Runs with PBE in CP2K 2026.2 are used to find the pressure at which Co2NiPtSi4 (Pm) reaches a mean nearest-neighbour distance of 2.302 Å. A deviation of up to 0.001 Å is accepted. Calculations are available only at 0, 1.5, 3, 4.5 and 6 GPa.

The first run is at 0 GPa. It gives 2.307 Å. A result that is too high calls for a change of setting. The change is chosen because pressure usually brings the atoms closer together. 1.5 GPa is taken next. It yields 2.302 Å. The result matches the target of 2.302 Å within the tolerance. No further run is needed.